## Identification of a crystal with a specified formation energy among crystals of space group P-62m

One of 11 crystals of space group P-62m with a formation energy of -2.58 eV/atom, within a tolerance of 0.10 eV/atom, is sought. The candidates are calculated in turn with PBE+U, using VASP 6.6.1.

The candidates are listed below together with their mean atomic mass, which is already known.

```
candidate	mean atomic mass (u)
Ba2Eu3Si7	77
Rb3Nb3Co2O12	42
Ba2Sr2Ni3F14	42
Eu3Rh9Ge2Pb3	126
EuCd4Cu	111
Gd3Mg8Zn6Cu	62
Ba3Cr3B2O12	39
GdMg2Cd2Pt	104
Ba4Mn3F14	47
Ba3Mn3B2O12	40
Gd3Rh9Si2Sn3	106
```

Earlier results for crystals of space group P-62m show that those with a higher mean atomic mass mostly have a higher formation energy. This is used to guide the choice of candidates.

The calculation is first performed for Gd3Mg8Zn6Cu, yielding a formation energy of -0.15 eV/atom. This result is too high, so a crystal with a lower mean atomic mass is taken next: Ba3Cr3B2O12, with a mean atomic mass of 39 u. It gives -2.64 eV/atom. For Ba3Cr3B2O12, a value of -2.64 eV/atom is found, which lies within the tolerance, and the search ends after two runs.